For ScS (rock salt), which biaxial strain in the (111) plane gives a volume per atom of 17.772 Å³, to within 0.040 Å³? Calculations with PET-OMat-S, run in UPET 0.3.1, will tell us. The set of available settings is limited to 0, +1.5, +3 and +4.5 %.

The first run, at +1.5 %, gives 17.986 Å³. Our value is too high. It is known that stretching a crystal usually gives it more volume, so the search continues with 0 %. This gives 17.795 Å³. This is within the tolerance, so the search stops here.